Finding the share of Co replaced by Zn that gives Co3Ir (Cmmm) a chosen lattice parameter b

At which share of Co replaced by Zn does the lattice parameter b of Co3Ir (Cmmm) reach 7.1816 Å, within 0.0020 Å? This section answers the question with CHGNet 0.3.0 calculations in the chgnet package. Calculations are available at 0, 4.17, 8.33 and 16.67 % and at no other settings.

A first calculation at 4.17 % yields 7.1761 Å. This is too low, and a single run does not show which way to go. So a second run is made at 0 %. It gives 7.1557 Å. Since the last step went the wrong way, the next run is at 8.33 %, on the other side. The result is 7.1858 Å. Neither 4.17 % nor 8.33 % gives a result within the tolerance, although 7.1816 Å lies between their results and no setting exists between them. Of the two, 8.33 % is closer, with 7.1858 Å. If we draw a straight line between the two results, it meets the target at about 6.5 %.